Question: which of 9 crystals of two elements has a maximum zone-centre phonon frequency without LO shift of 285.64 cm⁻¹, within 20.00 cm⁻¹? The maximum zone-centre phonon frequency without LO shift is calculated with MACE-MPA-0 in MACE 0.3.16, one candidate at a time.

The volume per atom of each candidate, known from earlier calculations, is listed below.

```
candidate          volume per atom (Å³)
BaB6 (Pm-3m)                       11.0
Y3Ag2 (P4/mbm)                     26.5
NbRe2 (CdI2 type)                  16.6
TiAu2 (I4/mmm)                     17.2
Ti2N (rutile)                      12.3
TiAg (CsCl type)                   17.8
Al5Ag (C2/m)                       16.6
Al4Rh (R-3m)                       15.5
Al3Co (P-3m1)                      14.0
```

Among crystals of two elements, a larger volume per atom mostly goes with a lower maximum zone-centre phonon frequency without LO shift, according to earlier results. The choice of the next candidate follows this trend. The first candidate is Ti2N. Its maximum zone-centre phonon frequency without LO shift comes out as 564.92 cm⁻¹. The result is too high. NbRe2, with a larger volume per atom of 16.6 Å³, follows and gives 146.93 cm⁻¹. Linear estimate from the last two points: target at a volume per atom of about 15.2 Å³. Closest remaining candidate: Al4Rh, at 15.5 Å³. Result: 282.19 cm⁻¹. This is within the tolerance of the target, so this crystal is the one sought.